**Reaching a target minimum direct gap in AlP (zinc blende) by adjusting the biaxial strain in the (001) plane**

The target is a minimum direct gap of 3.17 eV for AlP (zinc blende), with a tolerance of 0.02 eV. Runs with PBEsol in GPAW are made at different values of the biaxial strain in the (001) plane until it is met. Calculations are available only at -1.2, 0, +1.2 and +2.4 %.

At +1.2 %, the first calculation gives 2.95 eV. Since the value is too low and one run gives no trend, a further run follows at 0 %. It gives 3.13 eV.

The last change brought the value closer without reaching the target. A further step to -1.2 % gives 3.18 eV. This result is within the tolerance. No further run is needed. Interpolation between the calculated points gives about -0.96 % for a value of exactly 3.17 eV.